**Setting the shortest interatomic distance of GaAs (zinc blende): a search over pressure**

At which pressure does the shortest interatomic distance of GaAs (zinc blende) reach 2.443 Å, within 0.004 Å? This is answered with r2SCAN calculations in the unnamed plane-wave code. The available settings are limited to -2, -1, 0, 0.9, 2.1, 4.5, 9, 15, 22.5 and 30 GPa.

The search begins at −2 GPa, with a result of 2.477 Å.

The last result was too high. Given that pressure usually brings the atoms closer together, 0.9 GPa is chosen next. It yields 2.443 Å. The target is 2.443 Å, and this result is within tolerance. The search ends after two runs.